Which of 16 crystals that contain bismuth has a maximum zone-centre phonon frequency without LO shift of 329.42 cm⁻¹ (tolerance 20.00 cm⁻¹)? Candidates are evaluated sequentially with SevenNet-0+D3(BJ) in SevenNet.

From earlier calculations, the candidates have the following volumes per atom:

| candidate | structure | volume per atom (Å³) |
|---|---|---|
| Cu2BiSbO4 | P2_1/m | 13.85 |
| LiBiO2 | P-6m2 | 15.47 |
| Bi3SbTe4S2 | Cm | 30.22 |
| NbBiO4 | P2/c | 13.44 |
| GaInBi2O6 | P-6m2 | 14.55 |
| BiSbTeSe2 | R3m | 28.90 |
| NaHf2BiO6 | P4/mmm | 13.61 |
| LaBiI2O2 | P4mm | 25.18 |
| Bi3SbS6 | R3m | 24.99 |
| LiTi2BiO6 | P4/mmm | 11.54 |
| AuBiAsBr | R3m | 31.01 |
| LiBiO2 | I4_1/amd | 13.03 |
| ScAl2BiO6 | P2_1/c | 11.98 |
| Al2BiAs | P-4m2 | 26.74 |
| Bi2Sb2Te5Se | C2/m | 31.66 |
| NaSn2BiO6 | P4/mmm | 13.31 |

Previous results for crystals that contain bismuth establish a tendency for the maximum zone-centre phonon frequency without LO shift to be lower where the volume per atom is larger. The search makes use of this.

The search starts with Bi3SbS6: 262.24 cm⁻¹. The value falls short of the target. LiBiO2 (P-6m2), whose volume per atom is smaller at 15.47 Å³, is calculated next. It gives 339.02 cm⁻¹. This crystal meets the criterion. The search ends after two runs.